The search covered 12 crystals of three elements, and the aim was a density of 12.4 g/cm³, within 0.4 g/cm³. The density was obtained for each candidate in turn with LDA in VASP. The values of the mean atomic mass, known in advance for each candidate, are collected below.

| candidate | structure | mean atomic mass (u) |
|---|---|---|
| In2Ni6C | Fm-3m | 65.98 |
| GeSn5C4 | R3m | 71.42 |
| ZnSnN2 | R3m | 53.03 |
| NiPtMo2 | Pmmm | 111.42 |
| ZrWO5 | Pmn2_1 | 50.72 |
| ZnSnP2 | Aem2 | 61.51 |
| Ni5CuSn6 | P-3m1 | 89.11 |
| NiAg5Sn2 | Pmm2 | 104.43 |
| V3Al3N8 | P-6 | 24.70 |
| Ni2AuSn | F-43m | 108.27 |
| AlB2P3 | P3m1 | 23.59 |
| TiIr3O8 | P2/m | 62.71 |

Among crystals of three elements, a higher mean atomic mass had mostly gone with a higher density in earlier results. The choice of candidates followed this trend.

Starting with TiIr3O8, the calculation gave 10.0 g/cm³.

The value lay below the target. The next candidate therefore had a higher mean atomic mass: Ni5CuSn6, with 89.11 u, which gave 9.0 g/cm³.

Contrary to the rule of thumb, Ni5CuSn6 gave a value further from the target. The mean atomic mass was thus not the only factor, and the search continued. Since the result was too low, the search moved to NiPtMo2, a crystal with a higher mean atomic mass of 111.42 u. Its value was 13.5 g/cm³.

A linear estimate from the last two results placed the target near a mean atomic mass of 105.97 u. The closest remaining candidate was NiAg5Sn2, with 104.43 u, which gave 10.4 g/cm³.

By a linear estimate through the last two results, the target lay at a mean atomic mass of about 108.94 u. Of those not yet calculated, Ni2AuSn, at 108.27 u, came closest. It gave 12.7 g/cm³.

This crystal matched the target, and the search was complete after five runs.